Protocol: the thickness of a film with (010) faces needed for a target minimum direct gap of KCSN (Pbcm)

The question is at which thickness of a film with (010) faces the minimum direct gap of KCSN (Pbcm) reaches 4.24 eV, within 0.01 eV. I answer it with vdW-DF-C09 calculations in SIESTA. The geometries had been relaxed with PBEsol before I ran these calculations. The protocol allows runs at 6.6, 9.9, 13.1 and 16.4 Å and at no other settings.

The first run, at 6.6 Å, gives 4.37 eV. 13.1 Å is my second choice: the first run sat at one end of the available settings and returned a value that was too high, so the remaining options all lie on one side. The run with 13.1 Å gives 4.17 eV.

With the target between the values at 6.6 Å and 13.1 Å, the next run is at 9.9 Å. It yields 4.24 eV. That meets the target of 4.24 eV within the tolerance, and the search ends after three runs.

Below, the runs described in this protocol are given in the order in which I made them.

```
thickness (Å),minimum direct gap (eV)
6.6,4.37
13.1,4.17
9.9,4.24
```